## Which of the crystals that contain indium comes closest to a target refractive index

To find a crystal among 13 crystals that contain indium with a refractive index of 2.95 (within 0.05), I calculated candidates one at a time using PBEsol in VASP 6.6.1. For each candidate, the minimum direct gap is available from earlier calculations:

| candidate | structure | minimum direct gap (eV) |
|---|---|---|
| ScAl2InO6 | P-3m1 | 3.09 |
| AlIn2B3N6 | P31m | 1.96 |
| Sc2AlInN4 | P2/m | 1.43 |
| AlGaInN3 | C2/m | 1.51 |
| Sc2InN3 | Immm | 1.57 |
| YInH6O6 | P-6 | 2.95 |
| Sc2GaInN4 | P2/m | 1.79 |
| ScAlIn2N4 | R-3m | 1.76 |
| ScAl2InN4 | P-42m | 2.60 |
| Lu2InN3 | P-3m1 | 1.91 |
| InF3 | R-3c | 4.19 |
| ScGaIn2O6 | P-6m2 | 1.97 |
| YAl2InO6 | P-3m1 | 2.95 |

The choice is guided by a trend seen in earlier results for crystals that contain indium: a larger minimum direct gap mostly goes with a lower refractive index.

1. First up is YAl2InO6, which gives 1.99.
2. With the last result too low, AlGaInN3 follows (minimum direct gap 1.51 eV, which is smaller), and it gives 2.77.
3. Since the result is below the target, I picked Sc2AlInN4, with a smaller minimum direct gap of 1.43 eV, and got 2.92.

It falls within the tolerance, so the crystal has been found.